Calculations with PBE in VASP were used to determine at which biaxial strain in the (111) plane the mean nearest-neighbour distance of AlN (zinc blende) came to 1.908 Å, within 0.001 Å. Only the settings -2, -1, 0, +1 and +2 % were available for the runs.

A first run was made at 0 % and gave 1.906 Å. Because stretching a crystal usually moves its atoms apart, and the value obtained so far was too low, the appropriate next setting was +2 %. It gave 1.910 Å. A straight line through the last two runs reached the target at about +1.0 %. The nearest available setting was +1 %, which gave 1.908 Å. The search was therefore finished, having reached 1.908 Å within the tolerance.